This section searches for the biaxial strain in the (001) plane that gives InP (zinc blende) a density of 4.72 g/cm³, within 0.01 g/cm³, using PBEsol in VASP. In this workflow the setting can take the values -1.2, 0, +1.2 and +2.4 % and nothing in between.

The first run, at 0 %, gives 4.77 g/cm³.

So far the result is too high, and stretching a crystal usually lowers its density. The search therefore moves to +2.4 %, on the side that corrects this, and obtains 4.67 g/cm³.

The linear estimate from the last two runs is about +1.2 %, so the next run is at +1.2 %, the nearest available setting. It gives 4.72 g/cm³.

That is close enough to 4.72 g/cm³ to fall within the tolerance, and the search stops after three runs.